# Finding the thickness of a film with (100) faces at which RbLiSe (P4/nmm) reaches the wanted minimum direct gap

At which thickness of a film with (100) faces does the minimum direct gap of RbLiSe (P4/nmm) come to 1.99 eV, within 0.01 eV? We answer this with PBEsol calculations in GPAW. Only the settings 6.8, 11.4, 16 and 20.5 Å are available for runs.

We start at 20.5 Å and obtain 2.22 eV. Since the first run, at an extreme setting, came out too high, settings on only one side are left. Next: 11.4 Å, giving 2.13 eV. The change went the right way but not far enough. Moving on to 6.8 Å gives 1.98 eV. The result meets the target of 1.99 eV within tolerance, and the search is complete.